Picking a crystal with a set minimum direct gap from crystals of two elements

Here the task is to pick, out of 15 crystals of two elements, one whose minimum direct gap is 4.0 eV, within 0.1 eV. Each candidate is run separately with RPBE in GPAW 26.7.0. Before these runs, all structures were relaxed with PBE+D3(BJ).

Each candidate's mean atomic mass is already available and listed here.

```
candidate          mean atomic mass (u)
SnSe2 (CdI2 type)                    92
BiF5 (I4/m)                          51
AsF5 (I4/m)                          28
TiCl4 (C2/c)                         38
HfCl4 (C2/c)                         64
WS2 (P6_3/mmc)                       83
HfS2 (CdI2 type)                     81
WSe2 (P6_3/mmc)                     114
ZrCl4 (C2/c)                         47
MoS2 (R3m)                           53
ZrS2 (CdI2 type)                     52
SnCl4 (C2/c)                         52
NbF5 (I4/m)                          31
Nb2O5 (Pbam)                         38
MoS2 (P6_3/mmc)                      53
```

The choice is guided by a trend seen in earlier results for crystals of two elements: a higher mean atomic mass mostly goes with a smaller minimum direct gap.

For MoS2 (R3m), the first candidate, the calculation gives 1.7 eV.

To bring the value up, AsF5 is next, as its mean atomic mass is lower (28 u). The result is 3.9 eV.

With that, the search is over, since this crystal meets the target within tolerance.